We search 8 crystals of space group P2_1/c for a band gap of 1.353 eV, allowing a deviation of 0.200 eV. The calculations, one candidate at a time, use HSE06 in the unnamed code. The crystal structures used here had been relaxed beforehand with r2SCAN+rVV10.

To guide the choice, the table below lists the mean atomic mass of each candidate, which is already known.

| candidate | mean atomic mass (u) |
|---|---|
| PdN2O6 | 25.6 |
| SiHCl2 | 25.0 |
| SnHCl2 | 47.7 |
| ZnPb2H6 | 54.0 |
| ZnGe2H6 | 24.1 |
| PbHCl2 | 69.8 |
| ZnH6C2 | 10.6 |
| HCCl2 | 21.0 |

Earlier results for crystals of space group P2_1/c show that those with a higher mean atomic mass mostly have a smaller band gap, and we use this to guide the choice of candidates.

The first candidate is ZnH6C2, and the calculation gives 5.475 eV. Since we are above the target, the next candidate should have a higher mean atomic mass. We choose ZnPb2H6, whose mean atomic mass is 54.0 u, and get 1.469 eV. This is the crystal we wanted, found after two runs.